### A crystal with the wanted formation energy among crystals that contain antimony

Target: a formation energy of -1.5646 eV/atom, within 0.0700 eV/atom, for one of 8 crystals that contain antimony. Calculations are done one at a time with PBE in CP2K. Already available for all candidates is the mean atomic mass:

| candidate | structure | mean atomic mass (u) |
|---|---|---|
| YCd4SbSO3 | P4mm | 74.04 |
| Mn3Sb | Cu3Au type | 71.64 |
| VPb2SbO6 | Amm2 | 68.31 |
| InBSbAs | Pmm2 | 80.58 |
| Ca2TiSbO6 | P4/mmm | 34.58 |
| SrHfAu8Sb4 | C2/m | 166.35 |
| AlIn6Sb7 | R3 | 112.02 |
| K6SbPTe8 | Amm2 | 88.01 |

Among crystals that contain antimony, a higher mean atomic mass mostly goes with a higher formation energy, according to earlier results. The choice follows this. Starting with Mn3Sb, the formation energy comes out at 0.1725 eV/atom. Since the value is too high, a crystal with a lower mean atomic mass is chosen next. This is Ca2TiSbO6, with 34.58 u, and it gives -2.3413 eV/atom. The result lies below the target. The next candidate therefore has a higher mean atomic mass: VPb2SbO6, at 68.31 u, which gives -1.5709 eV/atom. That matches. Search done after three runs.